**A search for a wanted effective electron mass among crystals that contain mercury**

We search 12 crystals that contain mercury for one with an effective electron mass of 0.235 mₑ. A deviation of up to 0.008 mₑ is accepted. Each candidate is calculated in turn with PBE in VASP 6.6.1. The band gap of every candidate is known from earlier calculations. It is shown below.

```json
[
  {"candidate": "CaZn2HgS4", "structure": "P3m1", "band gap (eV)": 0.98},
  {"candidate": "Be3HgO4", "structure": "I-42m", "band gap (eV)": 1.62},
  {"candidate": "MgHgTeSe", "structure": "Pmm2", "band gap (eV)": 0.38},
  {"candidate": "Zn2Cd2HgTe5", "structure": "Cm", "band gap (eV)": 0.34},
  {"candidate": "Be2HgTe2Se", "structure": "I-4m2", "band gap (eV)": 0.67},
  {"candidate": "ZnCdHg2S4", "structure": "Cm", "band gap (eV)": 0.31},
  {"candidate": "Mg2Cd2HgS5", "structure": "P3m1", "band gap (eV)": 0.70},
  {"candidate": "MgHg3Ge2Se8", "structure": "C2", "band gap (eV)": 0.52},
  {"candidate": "Zn3Hg2PbSe6", "structure": "Cm", "band gap (eV)": 1.00},
  {"candidate": "ZnHgPb6S8", "structure": "P2/m", "band gap (eV)": 1.04},
  {"candidate": "Ga2HgS4", "structure": "P-42m", "band gap (eV)": 1.18},
  {"candidate": "Zn5HgS6", "structure": "P3m1", "band gap (eV)": 0.89}
]
```

We use a rule from earlier results for crystals that contain mercury. In these crystals, the effective electron mass mostly rises with the band gap. So a larger band gap points to a larger effective electron mass. The search begins with Mg2Cd2HgS5, which gives 0.157 mₑ. This result is too low. A crystal with a larger band gap is tried next. That is ZnHgPb6S8, with a band gap of 1.04 eV. It gives 0.240 mₑ. The value meets the target of 0.235 mₑ. The search ends with this crystal.